### Finding a target minimum optical phonon frequency among crystals of space group Amm2

The aim was to find, among 11 crystals of space group Amm2, one whose minimum optical phonon frequency is 51 cm⁻¹ to within 5 cm⁻¹. I used PBEsol in VASP and calculated one candidate at a time. Values of the bulk modulus from earlier calculations are available for all candidates. They are listed here.

```
candidate    bulk modulus (GPa)
MgZnCd2Se4                53.66
K2TaBiO6                 111.74
AlAgTe2                   46.80
MgZn2CdS4                 68.36
W2Si3Ge                  222.26
CoNiB2                   303.30
CsRbCu2O4                 34.62
Si3SnC4                  193.65
Al2In2BiAs3               55.18
Si5Ge3                    84.83
Si7C                     102.17
```

I relied on a trend seen in earlier results for crystals of space group Amm2: where the bulk modulus is higher, the minimum optical phonon frequency is mostly higher as well. The first candidate is Si7C, and its minimum optical phonon frequency comes out as 84 cm⁻¹. The result lies above the target, so the next candidate was MgZnCd2Se4, with a lower bulk modulus of 53.66 GPa. Its result is 37 cm⁻¹. The linear estimate from the last two results is a bulk modulus of about 68.11 GPa. Among the remaining crystals, MgZn2CdS4 with 68.36 GPa is nearest, and its result is 52 cm⁻¹. I therefore take this crystal as the answer to the search, after three runs in total.